The pressure at which the density of Si2SnCO8 (C2) reaches 3.88 g/cm³, within 0.02 g/cm³, is sought. It is determined by calculations with PBE in VASP. Runs are limited to the following settings: 0, 2, 4 and 6 GPa.

At 0 GPa, a value of 3.42 g/cm³ is obtained.

A value that is too low has been obtained up to this point. Given that pressure raises the density, the next run is made at 2 GPa. The result is 3.61 g/cm³.

A linear estimate from the last two results places the target near 4.8 GPa. The closest setting available is 4 GPa, which yields 3.76 g/cm³.

From a straight line through the two latest points, the target is expected at about 5.6 GPa. A run at 6 GPa, the nearest possible setting, gives 3.88 g/cm³.

The result agrees with the target, 3.88 g/cm³, to within the tolerance. The search is therefore stopped.